At which biaxial strain in its plane does GeSe (single layer) have a mean nearest-neighbour distance of 2.532 Å? We accept a deviation of 0.001 Å. The calculations use PBE in VASP. You can run the calculation at 0, +1.5, +3 and +6 %, but at no other setting.

We start at 0 %. The result is 2.541 Å. The first setting was at the edge of the range. Its result is too high. The remaining settings all lie on one side of it. Next comes +1.5 %, which gives 2.536 Å.

From the last two runs, a straight line points to about +2.7 %. We use +3 %, the nearest available setting. The result is 2.532 Å. This lies within the tolerance. The search took three runs.